At which strain along [001] under uniaxial stress does the volume per atom of B2PN (P-4m2) come to 8.85 Å³, within 0.01 Å³? This is answered with calculations using PBEsol in Quantum ESPRESSO 7.5. The choice is limited to 0, +1.5, +3 and +4.5 %, because runs were possible only at these settings.

A first run at +3 % results in 8.76 Å³. Up to this point the value was too low. It is known that stretching a crystal usually gives it more volume, so the search moved to +4.5 % and obtained 8.85 Å³. The result lies close enough to 8.85 Å³ to count as a match, and the search stopped here.